**Locating a target minimum direct gap among crystals of three elements**

For a set of 12 crystals of three elements, a candidate with a minimum direct gap of 6.27 eV, within 0.20 eV, was sought. The calculations were performed with VASP and MS2, one candidate at a time. The structures used here were obtained from a preceding relaxation with PBEsol. The following table gives the known mean atomic mass for each candidate.

```
candidate         mean atomic mass (u)
MoPb2O5 (C2/m)                    73.8
Al2SbP (P3m1)                     51.7
NaSbTe2 (R-3m)                   100.0
Yb2Ti2O7 (Fd-3m)                  50.3
HfSi3C4 (P-4m2)                   38.8
LaTaO4 (P-4m2)                    64.0
Si3GeO8 (C2/m)                    23.7
HfSnO4 (R-3m)                     60.2
SrCd2Sb2 (P-3m1)                 111.2
Si3CO8 (C2)                       18.7
BaCd2As2 (P-3m1)                 102.4
ScAlN2 (R-3m)                     25.0
```

Among crystals of three elements, a higher mean atomic mass has been found in earlier results to go mostly with a smaller minimum direct gap, and the selection was guided accordingly. The search was started with Si3GeO8, giving 4.47 eV. This result is too low, so a crystal with a lower mean atomic mass was chosen next: Si3CO8, whose mean atomic mass is 18.7 u. It gave 6.38 eV. This crystal is therefore the one that was sought, and the search was ended.